We want to know at what share of Ga replaced by Al the formation energy of Ga2TeS2 (I4_1md) comes to -0.597 eV/atom, give or take 0.020 eV/atom. To find out, we run WC in GPAW 26.7.0. The settings we are able to run are 0, 25, 50, 75 and 100 %, and no others.

At 75 %, our first calculation gives -0.794 eV/atom. The value is below the target, but from a single run we cannot tell the direction. A second run at 100 % gives -0.870 eV/atom. Fitting a straight line to the last two points gives about 10 %. The closest setting we can use is 0 %, with a result of -0.563 eV/atom.

The runs at 0 % and 75 % bracket the target. We go to 50 %, between them, and get -0.717 eV/atom. Since the target falls between the runs at 0 % and 50 %, the next run is at 25 %, between the two. The result is -0.640 eV/atom. No available setting hits the target. The settings 0 % and 25 % are neighbours, and -0.597 eV/atom falls between their results without either coming close enough. The best we have is 0 %, which gives -0.563 eV/atom. Interpolating linearly between them, the target would be reached at about 11 %.